### Search over share of V replaced by Mo for a target density of VB2 (P6/mmm)

For VB2 (P6/mmm), the share of V replaced by Mo is varied until the density is within 0.200 g/cm³ of 6.454 g/cm³. All runs use PBEsol in VASP. Runs exist for 0, 33.3, 66.7 and 100 % only. Other settings are not covered.

At 66.7 %, the first calculation yields 6.802 g/cm³. This is too high. A single run does not show which direction lowers the value, so a second run is made at 0 %. It gives 5.233 g/cm³. Since the target is bracketed by 0 % and 66.7 %, 33.3 % is tried next. It gives 6.040 g/cm³. Result: no setting within the tolerance. Neighbouring settings 33.3 % and 66.7 % give values on either side of 6.454 g/cm³. The nearer one is 66.7 %, at 6.802 g/cm³. Interpolating linearly, 6.454 g/cm³ would be reached at about 51 %.

The following table lists every run described above, in order of execution.

```
share replaced (%)  density (g/cm³)
66.7                          6.802
0                             5.233
33.3                          6.040
```